The search concerns 12 crystals that contain iodine. The aim is to find one with a density of 5.7 g/cm³ ± 0.2 g/cm³, calculating the candidates one at a time with LDA in SIESTA 5.4.2.

Known values of mean atomic mass for the candidates are listed below.

```
candidate         mean atomic mass (u)
NaZnHI2 (Pmmm)                   68.64
MnGaSe2I (P2/m)                  81.90
CuBiPI (R3m)                    107.60
MgScS2I (I-4m2)                  52.06
TaPtAs2I2 (Pm)                  129.95
Ca4AsI5 (I4/mmm)                 86.97
WMoBi2I2 (P-6m2)                158.59
InI (Cmcm)                      120.86
Be2SbI (P3m1)                    66.67
NbSbI (P3m1)                    113.86
Cu5AuI6 (P3m1)                  106.34
SiSbI (P3m1)                     92.25
```

Among crystals that contain iodine, a higher mean atomic mass has mostly gone with a higher density in earlier results. The choice of candidates follows this.

MgScS2I is calculated first and gives a density of 3.4 g/cm³. This is too low, so a crystal with a higher mean atomic mass is next: Ca4AsI5, with 86.97 u. It gives 3.9 g/cm³. Since the value is too low, the search moves to a higher mean atomic mass. NbSbI, with 113.86 u, gives 7.4 g/cm³. By a linear estimate from the last two results, the target corresponds to a mean atomic mass near 100.80 u. Cu5AuI6, with 106.34 u, is the closest remaining candidate and gives 6.6 g/cm³. Joining the last two results by a straight line gives a mean atomic mass of about 97.88 u for the target. SiSbI, whose mean atomic mass is 92.25 u, is the nearest remaining choice and gives 5.6 g/cm³. The search is complete. This crystal is the one that was looked for.